Mean nearest-neighbour distance of TiSnPb2O6 (P4mm) as a function of pressure

The aim is to find the pressure at which the mean nearest-neighbour distance of TiSnPb2O6 (P4mm) equals 2.0586 Å to within 0.0010 Å. Calculations were performed with PBEsol in GPAW 26.7.0. The computed settings are restricted to 0, 3, 6 and 12 GPa.

The search starts at 0 GPa, with a result of 2.0773 Å. The value obtained so far is too high, and pressure usually brings the atoms closer together. The search therefore moved to 3 GPa, where the result is 2.0734 Å. The last two results, connected by a straight line, meet the target at about 14.4 GPa. At 12 GPa, the closest available setting, the result is 2.0581 Å. This value lies within the tolerance of the target, and the search stops here.